This search covers 10 crystals of space group C222 that contain oxygen. The target band gap is 1.57 eV, within 0.10 eV. Candidates are calculated one after the other with PW91 in GPAW. The structures used here come from a relaxation with PBE. That step came first. The table gives the known mean atomic mass of each candidate.

\begin{tabular}{lr}
\hline
candidate & mean atomic mass (u) \\
\hline
Ge2CO6 & 28 \\
ZrTi2O6 & 31 \\
Sn2CO6 & 38 \\
ZrHfTi2O8 & 41 \\
HfSi2O6 & 37 \\
ZrC2O6 & 23 \\
ZrSi2O6 & 27 \\
ZrPb2O6 & 67 \\
Si2CO6 & 18 \\
ZrHf2O6 & 60 \\
\hline
\end{tabular}

Earlier results for crystals of space group C222 that contain oxygen show a trend. Those with a higher mean atomic mass mostly have a smaller band gap. This guides the choice of candidates.

Start with ZrTi2O6. The run gives 3.64 eV. The result is too high. Next is a crystal with a higher mean atomic mass: ZrHf2O6, with 60 u. It gives 4.61 eV. This step went away from the target, although the rule of thumb said otherwise. So the mean atomic mass does not explain everything. ZrHf2O6 is set aside, and the search continues. Being too high, this result points to a crystal with a higher mean atomic mass. The choice falls on ZrPb2O6 (67 u), which yields 1.55 eV. This crystal meets the target. The search is complete.